Tuning the density of Ba2TaBiO6 (I4/m) by strain along [001] under uniaxial stress

Using r2SCAN in the unnamed plane-wave code, we search for the strain along [001] under uniaxial stress at which Ba2TaBiO6 (I4/m) has a density of 7.935 g/cm³, to within 0.006 g/cm³. Calculations are available only at -1.2, 0, +1.2 and +2.4 %.

The first run, at 0 %, gives 8.014 g/cm³. The value so far is too high. Since stretching a crystal usually lowers its density, the next run used +1.2 %, which gave 7.975 g/cm³. From the last two runs, a linear estimate puts the target at about +2.4 %. The closest available setting is +2.4 %, which gives 7.934 g/cm³. The search ends at +2.4 %, where the result, 7.934 g/cm³, agrees with 7.935 g/cm³ within the tolerance.